We look among 8 crystals that contain tellurium for one with an elastic constant C44 of 17 GPa, to within 1 GPa. Each candidate is calculated separately with PET-OMAD-S in UPET. Earlier calculations give the following values of volume per atom for the candidates:

| candidate | volume per atom (Å³) |
|---|---|
| Cd4Hg4TeSe4S3 (R3m) | 27.828 |
| Mg4Te2SeS (R3m) | 28.563 |
| GaIn2Te2Se (P3m1) | 26.080 |
| Ge4SnTe2S3 (R3m) | 22.900 |
| MgZnTe2 (R3m) | 30.597 |
| AgTe3 (Im-3m) | 27.369 |
| Zn6Te3Se2S (P3m1) | 24.633 |
| BeTe (wurtzite) | 22.125 |

In earlier results for crystals that contain tellurium, candidates with a larger volume per atom mostly showed a lower elastic constant C44. That trend guides the selection here.

The calculation for Mg4Te2SeS, our first candidate, returns 11 GPa.

Too low. We move to a crystal with a smaller volume per atom, namely GaIn2Te2Se (26.080 Å³), which gives 20 GPa.

The last two results, joined by a straight line, indicate a volume per atom of about 26.908 Å³. The next candidate is therefore AgTe3, whose volume per atom of 27.369 Å³ is closest, and the calculation gives 11 GPa.

The search ends without a result. Its guiding rule points to a volume per atom in the range 26.080 Å³ to 27.369 Å³, but the list of untried candidates contains nothing in that range. For reference, the closest value obtained was 20 GPa, for GaIn2Te2Se.